### Which of the crystals with the cubic perovskite structure that contain oxygen has the wanted volume per atom

The question: which of 13 crystals with the cubic perovskite structure that contain oxygen has a volume per atom of 11.747 Å³, within 0.200 Å³? The volume per atom is calculated with PET-OMat-S in UPET 0.3.1, for one candidate at a time.

The mean atomic mass is already known for every candidate. It is listed below.

```json
[
  {"candidate": "SmNiO3", "mean atomic mass (u)": 51.41},
  {"candidate": "KNbO3", "mean atomic mass (u)": 36.00},
  {"candidate": "PbTiO3", "mean atomic mass (u)": 60.61},
  {"candidate": "CdTiO3", "mean atomic mass (u)": 41.65},
  {"candidate": "ScBiO3", "mean atomic mass (u)": 60.39},
  {"candidate": "SrSiO3", "mean atomic mass (u)": 32.74},
  {"candidate": "YTiO3", "mean atomic mass (u)": 36.95},
  {"candidate": "CaMnO3", "mean atomic mass (u)": 28.60},
  {"candidate": "SnPbO3", "mean atomic mass (u)": 74.78},
  {"candidate": "YScO3", "mean atomic mass (u)": 36.37},
  {"candidate": "LaTlO3", "mean atomic mass (u)": 78.26},
  {"candidate": "PbSbO3", "mean atomic mass (u)": 75.39},
  {"candidate": "BaRuO3", "mean atomic mass (u)": 57.28}
]
```

In crystals with the cubic perovskite structure that contain oxygen, mean atomic mass and volume per atom mostly move together. Those with a higher mean atomic mass tend to have a larger volume per atom. We choose with this in mind.

1. Start with LaTlO3. The calculated volume per atom is 15.931 Å³.
2. The result is above the target. We move to SrSiO3, with a lower mean atomic mass of 32.74 u. Its result is 10.085 Å³.
3. The last two results, joined by a straight line, point to a mean atomic mass of roughly 45.68 u. Next: CdTiO3 (41.65 u), result 11.758 Å³.

So this crystal is the one sought. We stop here.